**Selecting from crystals of space group R3m by elastic constant C13**

Using PBEsol in VASP, we calculate the elastic constant C13 of 13 crystals of space group R3m one at a time until we find one that reaches 28.69 GPa within 2.00 GPa. Before starting, we list the volume per atom of each candidate, which is known from earlier calculations.

| candidate | volume per atom (Å³) |
|---|---|
| MgZnS2 | 20.842 |
| Zn5Te3Se2 | 25.704 |
| MgZnO2 | 11.858 |
| GaAl3As4 | 22.881 |
| MgZnSe2 | 24.235 |
| AlCdSbSe | 28.619 |
| MgTiNi2Bi2 | 18.745 |
| Al5As3P2 | 21.911 |
| SrZrO2 | 18.747 |
| In4SbP3 | 27.568 |
| ZrTiC | 14.752 |
| MgCd3Te2S2 | 28.876 |
| Cd4HgTe5 | 34.302 |

Since earlier results for crystals of space group R3m mostly pair a larger volume per atom with a lower elastic constant C13, we can use the volume per atom to steer the search among these candidates.

The search opens with MgTiNi2Bi2, whose calculated elastic constant C13 is 61.60 GPa. This is too high, so a crystal with a larger volume per atom is chosen next: MgCd3Te2S2, with a volume per atom of 28.876 Å³. It gives 33.67 GPa. Since the result is too high, Cd4HgTe5 comes next. Its volume per atom of 34.302 Å³ is larger. The calculation gives 28.33 GPa. Since this is within the tolerance of the target, this crystal is the one we were looking for.